A target band gap among crystals of space group I-4

Which of 16 crystals of space group I-4 has a band gap of 0.634 eV, within 0.100 eV? We calculate the band gap for one candidate at a time, using r2SCAN in VASP 6.6.1. Earlier calculations give the mean nearest-neighbour distance of each candidate. The table below lists these values.

```json
[
  {"candidate": "BeSO4", "mean nearest-neighbour distance (Å)": 1.4924},
  {"candidate": "Si9Pb", "mean nearest-neighbour distance (Å)": 2.3827},
  {"candidate": "InCu2BO4", "mean nearest-neighbour distance (Å)": 1.7120},
  {"candidate": "HfCuAgHgS4", "mean nearest-neighbour distance (Å)": 2.3788},
  {"candidate": "Al2CuAuS4", "mean nearest-neighbour distance (Å)": 2.2967},
  {"candidate": "LiCdAgSiSe4", "mean nearest-neighbour distance (Å)": 2.4097},
  {"candidate": "Al2CuAuTe4", "mean nearest-neighbour distance (Å)": 2.6195},
  {"candidate": "Mg2SiSnAs4", "mean nearest-neighbour distance (Å)": 2.4572},
  {"candidate": "ZnCdSn2Sb4", "mean nearest-neighbour distance (Å)": 2.7233},
  {"candidate": "CdCuAgSnSe4", "mean nearest-neighbour distance (Å)": 2.4924},
  {"candidate": "MgAg2SnTe4", "mean nearest-neighbour distance (Å)": 2.7882},
  {"candidate": "HfZnCu2Se4", "mean nearest-neighbour distance (Å)": 2.4446},
  {"candidate": "SiGeSn2O8", "mean nearest-neighbour distance (Å)": 1.7783},
  {"candidate": "NaInW2O8", "mean nearest-neighbour distance (Å)": 1.8951},
  {"candidate": "Ga4SbAs5", "mean nearest-neighbour distance (Å)": 2.4997},
  {"candidate": "Al4SbAs2P", "mean nearest-neighbour distance (Å)": 2.4484}
]
```

In earlier results for crystals of space group I-4, crystals with a larger mean nearest-neighbour distance mostly show a smaller band gap. The choice of candidate follows this trend.

We begin with BeSO4. Its band gap comes out as 7.929 eV. Too high. To bring the value down, we move to a larger mean nearest-neighbour distance. The next candidate is MgAg2SnTe4 with 2.7882 Å, and it gives 0.626 eV. This is within the tolerance of the target, so this crystal is the one we were looking for.